This section searches 15 crystals that contain germanium for a mean nearest-neighbour distance of 2.686 Å within 0.030 Å. Each candidate is calculated in turn with SevenNet-l3i5 in SevenNet.

We start from the known mean atomic mass of the candidates, listed below.

```
candidate       structure  mean atomic mass (u)
Ge3Sn               P-3m1                  84.1
Ge3Sn4Pb             P3m1                 112.5
Li4Ta3NbGe4O20         Pm                  39.8
Si2GeSn3N8             C2                  42.6
Ge2Sn               P-3m1                  88.0
LaTaSiGeO8          I-4m2                  45.7
TiVSi2Ge2              P2                  50.0
CaTi2GeO6           Fm-3m                  30.4
GeSnPbC              P3m1                 102.6
Mg2Si2GeO8           C2/m                  23.5
MgCdGeSnO6             R3                  42.4
SiGe3O8              Pmmm                  31.2
GeO2               P3_221                  34.9
Mg2GeSnO6              Cm                  33.6
HfZn2GeO6              R3                  47.8
```

Among crystals that contain germanium, a higher mean atomic mass mostly goes with a larger mean nearest-neighbour distance, according to earlier results. The search uses this to pick the next candidate.

1. Our first calculation, for Li4Ta3NbGe4O20, gives a mean nearest-neighbour distance of 1.822 Å.
2. The value falls short of the target, so we move to Ge3Sn4Pb, whose mean atomic mass of 112.5 u is higher. It gives 2.706 Å.

The value lies within the tolerance, so this is the crystal in question and no further candidates need checking.